Calculations with PBE in Elk 10.4.9 were used to find the biaxial strain in the (110) plane giving RbCl (CsCl type) a band gap of 5.238 eV, within 0.010 eV. Before these calculations, the structures had been relaxed with PBEsol. The set of settings was fixed in advance at -2.4, -1.2, 0, +1.2 and +2.4 %, so runs could be made at these values only.

The search began at 0 %, which gave 5.152 eV. Too low so far. One run alone could not show the direction, and a second was made at -1.2 %, with 5.194 eV. A linear estimate from the last two runs put the target at about -2.5 %. The run was made at -2.4 %, the nearest available, and gave 5.234 eV. The value lay within the tolerance, which ended the search.